Finding the pressure that gives CoW5 (Cmmm) the wanted volume per atom

At what pressure does the volume per atom of CoW5 (Cmmm) come to 15.10 Å³, within 0.02 Å³? This is settled by calculations with MACE using MACE-MPA-0. It should be kept in mind that the available settings are limited to 0, 2.5, 5 and 7.5 GPa.

A calculation at 0 GPa provides the starting value of 15.22 Å³.
The result so far was too high, and since pressure lowers the volume per atom, the next run used 5 GPa, which gave 14.97 Å³.
A straight line through the last two runs reaches the target at about 2.4 GPa, and the nearest available setting, 2.5 GPa, gives 15.09 Å³.
This value is within the tolerance of the target, so no further runs were needed, and the search was complete after three runs.

All of the runs mentioned in this section appear in the table below, listed in the order they were performed.

```
pressure (GPa)  volume per atom (Å³)
0                              15.22
5                              14.97
2.5                            15.09
```